The question was at which pressure the mean nearest-neighbour distance of K3IO (Pm-3m) came to 2.80 Å, within 0.01 Å. This was answered by r2SCAN calculations in GPAW. Only the settings 0, 2, 4 and 6 GPa were available for runs.

First run at 0 GPa: 2.87 Å.
So far the result was too high. It is known that pressure usually brings the atoms closer together. On that basis 2 GPa was chosen next. It gave 2.79 Å.
That met the target within the tolerance. The search was closed after two runs.